To find which of 11 films with (11-20) faces came to a surface energy of 0.29 J/m², within 0.07 J/m², candidates were calculated singly in GPAW 26.7.0 with PBE.

Below, each candidate is listed with its mean nearest-neighbour distance, taken from earlier calculations.

\begin{tabular}{lrrr}
\hline
candidate & crystal structure & film & mean nearest-neighbour distance (Å) \\
\hline
CoCu(11-20) & WC type & 3.7 Å & 2.36 \\
MnCoS2(11-20) & R-3m & 5.3 Å & 2.28 \\
LaYO3(11-20) & P3m1 & 7.6 Å & 2.22 \\
AlCuTe2(11-20) & R-3m & 8.0 Å & 2.48 \\
Ga2CS(11-20) & R3m & 5.3 Å & 2.08 \\
MnTe(11-20) & NiAs type & 8.4 Å & 2.76 \\
Be(11-20) & hcp & 3.4 Å & 2.13 \\
SiSnC2(11-20) & P6\_3mc & 5.0 Å & 1.85 \\
Ba2ScAsC(11-20) & P-6m2 & 6.3 Å & 2.73 \\
AlBAs2(11-20) & R3m & 5.6 Å & 2.16 \\
Na2BrCl(11-20) & R-3m & 10.4 Å & 2.81 \\
\hline
\end{tabular}

The search was guided by a trend seen earlier for films with (11-20) faces: where the mean nearest-neighbour distance was larger, the surface energy was mostly lower. The calculation for CoCu(11-20), the starting candidate, gave 1.92 J/m². To bring the value down, MnTe(11-20) was calculated next, its mean nearest-neighbour distance being 2.76 Å and thus larger. The result was 0.43 J/m². A straight line through the last two results put the target at a mean nearest-neighbour distance of about 2.80 Å. Of the remaining candidates, Na2BrCl(11-20) came nearest, at 2.81 Å, and it gave 0.28 J/m². This was the crystal sought, and the search ended after three runs.